### Determination of the share of Se replaced by S at which CdCu2SnSe4 (I-42m) attains a target lattice parameter c

It was to be determined at which share of Se replaced by S the lattice parameter c of CdCu2SnSe4 (I-42m) comes to 11.2430 Å within 0.0300 Å. Calculations were performed with the unnamed code at the r2SCAN+D3(BJ)+SOC level. Calculations can be performed only at the following settings: 0, 25, 50, 75 and 100 %.

At 0 %, a value of 11.4015 Å was obtained in the first run. A value above the target was obtained in the first run, which used a setting at one end of the range. The search is therefore continued on the one remaining side, with 25 %. The result is 11.2579 Å. The tolerance is met, and the search is concluded with two runs in total.